Our task is to find, among 10 crystals of three elements, a crystal whose bulk modulus equals 24 GPa within 6 GPa. Calculations with MACE-MPA-0 in MACE are carried out for one candidate at a time.

Earlier calculations provide the volume per atom for every candidate. These values are collected below.

| candidate | structure | volume per atom (Å³) |
|---|---|---|
| CsSnCl3 | cubic perovskite | 35.618 |
| Si2Ge3Sn | Cm | 23.965 |
| Al2CoNi | Cmcm | 11.820 |
| ZnNi12Ge3 | Im-3m | 11.401 |
| ZrNb3O8 | Pmmm | 12.519 |
| CuSnO2 | P4/nmm | 16.474 |
| Co8CN | Fm-3m | 10.076 |
| TiMoB4 | Pmmm | 8.651 |
| Hf2VRu | P4/mmm | 17.590 |
| CaZn3O4 | P3m1 | 13.766 |

For crystals of three elements, earlier results indicate that the bulk modulus is mostly lower where the volume per atom is larger. The choice of candidate is guided accordingly.

For Al2CoNi, the first candidate, the bulk modulus is found to be 177 GPa. The result exceeds the target. We therefore turn to Si2Ge3Sn, whose volume per atom is larger at 23.965 Å³, and obtain 63 GPa. This is too high, so a crystal with a larger volume per atom is taken next: CsSnCl3, with a volume per atom of 35.618 Å³. It gives 22 GPa. The result matches the target of 24 GPa within the tolerance, so this is the crystal we were looking for.